**The biaxial strain in the (111) plane needed for a target electronic permittivity in SiC (zinc blende)**

We want the biaxial strain in the (111) plane at which SiC (zinc blende) has an electronic permittivity of 6.96, to within 0.01. To find it we run PBEsol in Quantum ESPRESSO at several settings. Calculations can be done at -2, -1, 0, +1 and +2 %, and at no other setting.

Starting point: 0 %, which gives 7.04. We are above the target and do not yet know which way to move. So the next run is at +1 %, which gives 7.09. A straight line through the last two runs reaches the target at about -1.6 %. The nearest setting we can use is -2 %, and it gives 6.96. That meets the target of 6.96 within the tolerance, so no further runs are needed.